# Locating a prescribed effective electron mass among crystals that contain boron

We seek, among 12 crystals that contain boron, one whose effective electron mass is 0.43 mₑ within 0.03 mₑ, calculating the effective electron mass of one candidate at a time with LDA in VASP. The band gap of each candidate is known from earlier calculations:

| candidate | structure | band gap (eV) |
|---|---|---|
| B4PN3 | P-6m2 | 0.349 |
| AuBS2 | I-42d | 1.554 |
| GaBSbP | P3m1 | 0.555 |
| B3AsO6 | C2 | 4.601 |
| Ga2BP3 | Cc | 0.957 |
| ScBN2 | Pna2_1 | 1.742 |
| BP | P-6m2 | 0.545 |
| AlB2PN2 | I-4m2 | 0.840 |
| BN | P-6m2 | 4.191 |
| B3SbAsP | Imm2 | 0.479 |
| AlB2N3 | I-4m2 | 3.056 |
| B2SeC | I-42d | 0.578 |

For crystals that contain boron, earlier results indicate that band gap and effective electron mass mostly rise together: a larger band gap usually means a larger effective electron mass. The next candidate is picked on this basis. For GaBSbP, the first candidate, the effective electron mass is 0.36 mₑ. The result falls short of the target. Next: AlB2PN2, whose band gap is larger (0.840 eV). Result: 0.33 mₑ. With AlB2PN2, the result moved away from the target. The rule of thumb fails here, so band gap is not the only factor. The search continues. Since the last result is too low, the next candidate has a larger band gap: AuBS2, at 1.554 eV, giving 0.24 mₑ. Against the rule of thumb, AuBS2 moved the result away from the target. Band gap alone does not decide, and the search goes on. Since the last result is too low, the next candidate has a larger band gap: AlB2N3, at 3.056 eV, giving 0.43 mₑ. 0.43 mₑ for AlB2N3 is within the tolerance. Search finished after four runs.